Which of 14 crystals of space group P3m1 that contain germanium has a lattice parameter a of 3.985 Å, to within 0.030 Å? We calculate the lattice parameter a one candidate at a time with LAK in VASP 6.6.1.

The mean atomic mass is already known for every candidate and is listed below.

| candidate | mean atomic mass (u) |
|---|---|
| Ge2Pb3C | 130 |
| SiGe5 | 65 |
| Si2GeC | 35 |
| Si3Ge2C | 40 |
| Si2Ge | 43 |
| SiGe | 50 |
| SiGe3 | 61 |
| SiGe7 | 67 |
| SiGe2C | 46 |
| Si2GeC3 | 27 |
| SiGe2Pb3 | 132 |
| Si2Ge3Pb | 80 |
| Si4GeC | 33 |
| Si5Ge3 | 45 |

Earlier results for crystals of space group P3m1 that contain germanium show that those with a higher mean atomic mass mostly have a larger lattice parameter a. This guides the choice of candidates. Our first choice is Si2GeC, with a result of 3.513 Å. The result is below the target. Next is Si2Ge3Pb, with a higher mean atomic mass of 80 u, which gives 4.153 Å. A straight line through the last two results puts the target at a mean atomic mass of about 68 u. Of the crystals left, SiGe7 comes nearest, at 67 u, and gives 4.053 Å. A linear estimate from the last two results places the target near a mean atomic mass of 58 u. The closest remaining candidate is SiGe3, with 61 u. It gives 4.014 Å. This is the crystal we were after, which ends the search after four runs.